# On the biaxial strain in the (0001) plane required for a given volume per atom of SiC2 (P3m1)

The question considered here is which biaxial strain in the (0001) plane gives SiC2 (P3m1) a volume per atom of 9.005 Å³, to within 0.030 Å³. It is answered with PBE calculations carried out in VASP 6.6.1. The set of settings at which calculations were possible is limited to -3.6, -2.4, -1.2 and 0 %.

A first run is made at -3.6 %, giving 8.436 Å³.
Given that the present result is too low, and given that stretching a crystal usually gives it more volume, the appropriate next setting is -2.4 %. It gives 8.624 Å³.
A straight line through the preceding two runs meets the target at approximately 0.0 %. Since 0 % is the nearest setting available, the calculation is made there, giving 9.007 Å³.
With this result inside the tolerance, the search is complete after three runs.

The complete sequence of runs is given in the table that follows, beginning with the earliest.

```
strain (%),volume per atom (Å³)
-3.6,8.436
-2.4,8.624
0,9.007
```